# Finding a given effective hole mass among crystals that contain selenium

I looked for a crystal among 8 crystals that contain selenium with an effective hole mass of 0.328 mₑ within 0.004 mₑ, calculating one candidate at a time with PBE+D3 in GPAW. The structures used here were relaxed beforehand with r2SCAN+D3(BJ). Earlier calculations already give the band gap of every candidate. They are listed below.

```
candidate    structure  band gap (eV)
Al6Te2Se3S          Cm            1.2
Ga7InSe8          P3m1            0.8
Ga8Te3Se3S2         Pm            0.7
GaInSeS            R3m            0.9
In6Te2Se3S          Cm            0.5
Al8Te3Se3S2         Pm            1.0
Ga6Te2Se3S          Cm            0.8
Ga4TeSe3            Cm            0.7
```

Among crystals that contain selenium, a larger band gap has mostly gone with a larger effective hole mass in earlier results. That guided the choice here.

1. The first candidate is Ga6Te2Se3S, with an effective hole mass of 0.302 mₑ.
2. The result is below the target, so I took GaInSeS, with a larger band gap of 0.9 eV. It gives 0.280 mₑ.
3. Against the rule of thumb, GaInSeS moved the value away from the target. The band gap evidently does not decide alone. I continued from there. Since the value is too low, the next choice is Al8Te3Se3S2, whose band gap is larger at 1.0 eV. The result is 0.328 mₑ.

This is the crystal in question. The search is finished after three runs.